We want to find the share of As replaced by P at which AlInAs2 (P-4m2) has a band gap of 1.067 eV, allowing 0.040 eV either way. Each run is a calculation with PBEsol in GPAW. Runs are available at 0, 25, 50, 75 and 100 % and at no other settings.

The first run, at 25 %, gives 0.867 eV. Since the value is too low and one run gives no direction, we probe at 75 %. This gives 1.276 eV. A linear estimate from the last two runs points to about 49 %. The nearest setting available is 50 %, and there the result is 1.044 eV. We are now close enough to the target of 1.067 eV, and the search is complete after three runs.